Task: among 11 crystals that contain tin, find one with a maximum zone-centre phonon frequency without LO shift of 621 cm⁻¹, within 10 cm⁻¹. Each candidate is calculated in turn with PET-MAD-S 1.6+D3(BJ) in UPET.

Earlier calculations provide the mean nearest-neighbour distance. The table shows it for each candidate.

| candidate | structure | mean nearest-neighbour distance (Å) |
|---|---|---|
| Mg2SiSnN4 | I-4 | 1.88 |
| TiSnSe4 | P3m1 | 2.63 |
| Ca2SnO4 | Pbam | 2.15 |
| Nb2Sn3S10 | C2/m | 2.49 |
| ZnSnN2 | R3m | 2.03 |
| GeSnSe3S | Pm | 2.57 |
| SnS2 | R-3m | 2.57 |
| TiSn4S10 | C2/m | 2.52 |
| TiSn2Se2S4 | P3m1 | 2.55 |
| MoSnS4 | P-6m2 | 2.50 |
| PtSnS4 | C2/m | 2.42 |

We choose by mean nearest-neighbour distance. For crystals that contain tin, a larger mean nearest-neighbour distance has mostly gone with a lower maximum zone-centre phonon frequency without LO shift.

1. First candidate: ZnSnN2. Result: 666 cm⁻¹.
2. The value is too high. A larger mean nearest-neighbour distance should help, so we try Ca2SnO4 (2.15 Å). It gives 616 cm⁻¹.

So this is the crystal we wanted. It meets 621 cm⁻¹.